### Search over biaxial strain in the (001) plane for a chosen density of AgBiO2 (Pmc2_1)

For AgBiO2 (Pmc2_1), the biaxial strain in the (001) plane that gives a density of 9.00 g/cm³, within 0.01 g/cm³, is sought with PBE+D3 calculations in CP2K 2026.2. Runs can be made at -2, -1, 0, +1 and +2 % and at no other settings.

A first calculation at 0 % yields 8.92 g/cm³.

The current value is too low. As stretching a crystal usually lowers its density, the search steps to -2 % and obtains 9.00 g/cm³. That is close enough to 9.00 g/cm³, within tolerance, so no further run is made.